# Picking a crystal from crystals that contain aluminium by its formation energy

Which of 12 crystals that contain aluminium had a formation energy of -1.43 eV/atom, within 0.09 eV/atom? To find out, we calculated the formation energy of one candidate at a time, using revPBE in SIESTA.

Earlier calculations had given us the volume per atom for each candidate. The table below lists them.

| candidate | structure | volume per atom (Å³) |
|---|---|---|
| AlGa5As6 | Cm | 24.675 |
| Al3Ga2Sb2As3 | R3m | 27.054 |
| AlGa5Sb6 | Cm | 31.152 |
| AlGa5Bi6 | Cm | 34.853 |
| AlGa2AsP2 | Imm2 | 22.522 |
| YAl2Ru3 | P6/mmm | 17.363 |
| Sc4AlGaN6 | Cm | 12.920 |
| LuTa2AlO8 | P2 | 11.759 |
| AlGa5N6 | Cm | 11.864 |
| Al3Sb2As | Imm2 | 28.413 |
| AlGa5P6 | Cm | 21.572 |
| ScAlGaInO6 | Cm | 12.504 |

Our choice was guided by earlier results for crystals that contain aluminium. In those, a larger volume per atom had mostly come with a higher formation energy.

As the first candidate we took Al3Sb2As. The result was -0.30 eV/atom.

Too high. We moved to a crystal with a smaller volume per atom and chose YAl2Ru3, at 17.363 Å³. Its result was -0.38 eV/atom.

The result was above the target. We therefore picked LuTa2AlO8, with a smaller volume per atom of 11.759 Å³, and got -2.91 eV/atom.

From a linear estimate through the last two points, the target lay near a volume per atom of 15.037 Å³. The nearest candidate left was Sc4AlGaN6, with 12.920 Å³. Its result was -1.48 eV/atom.

That was close enough, and we had found the crystal we were after.